Which pressure gives Bi2TeO6 (Cmce) the wanted volume per atom

At which pressure does Bi2TeO6 (Cmce) have a volume per atom of 12.543 Å³, within 0.040 Å³? The calculations below, done with PBEsol in VASP, answer this. Settings other than 0, 3, 6 and 9 GPa cannot be run.

Run one, at 0 GPa: 13.405 Å³.

The value so far is too high. Since pressure lowers the volume per atom, the next run was 3 GPa, which gave 13.077 Å³.

A straight line through the last two runs reaches the target at about 7.9 GPa. The nearest available setting is 9 GPa, which gives 12.518 Å³.

That is within the tolerance of the target, so the search ends here.